We looked for the biaxial strain in the (100) plane that brings the volume per atom of Sr2TiRuO6 (P4/mmm) to 12.02 Å³, with a tolerance of 0.04 Å³, using r2SCAN in VASP. The runs were limited to -2.4, -1.2, 0, +1.2 and +2.4 %, so no other settings were available to us.

The first run, at 0 %, gives 12.10 Å³. Since stretching a crystal usually gives it more volume and our value was too high, it made sense to try -2.4 % next. That run gave 11.69 Å³. Since the results at -2.4 % and 0 % are on either side of the target, the next run is at -1.2 %, in between. It gives 11.89 Å³. We could not find a setting that hits 12.02 Å³ within the tolerance. It sits between the results of the neighbouring settings -1.2 % and 0 %. Of these, 0 % comes closest with 12.10 Å³. Drawing a straight line between them suggests the target would be reached at about -0.5 %.